This search goes through 12 films that contain rubidium, one at a time, until one shows a minimum direct gap of 1.286 eV within 0.200 eV. Method: PBE in the unnamed plane-wave code. From earlier calculations, mean nearest-neighbour distance for each candidate is as follows.

| candidate | crystal structure | film | mean nearest-neighbour distance (Å) |
|---|---|---|---|
| CsRb4Ca2As3(100) | I4/mmm | 5.5 Å | 3.2782 |
| RbKCl2(110) | P4/mmm | 9.8 Å | 3.2178 |
| RbScO2(11-20) | P6_3/mmc | 6.6 Å | 2.1952 |
| Rb2SnO2(100) | P2_12_12_1 | 8.8 Å | 2.3448 |
| RbBiO2(001) | C2/c | 12.6 Å | 2.2854 |
| RbKY2F8(11-20) | – | 8 Å, Rb at the surface | 2.2749 |
| Rb2NiTe2(010) | Immm | 8.2 Å | 2.9091 |
| RbF(001) | rock salt | 17.2 Å | 2.8380 |
| Rb2Se(110) | antifluorite | 11.5 Å | 3.4271 |
| RbAu(110) | CsCl type | 8.9 Å | 3.5931 |
| Rb2K3Cl5(110) | – | 11 Å, Rb at the surface | 3.1648 |
| RbTlSnF6(11-20) | P3m1 | 9.3 Å | 2.1817 |

Earlier results for films that contain rubidium show that those with a larger mean nearest-neighbour distance mostly have a smaller minimum direct gap. This guides the choice.

1. The search begins with Rb2K3Cl5(110), whose minimum direct gap is 4.252 eV.
2. The value lies above the target. A larger mean nearest-neighbour distance is called for, and RbAu(110), at 3.5931 Å, gives 1.187 eV.

That matches the target of 1.286 eV within the tolerance. Search done after two runs.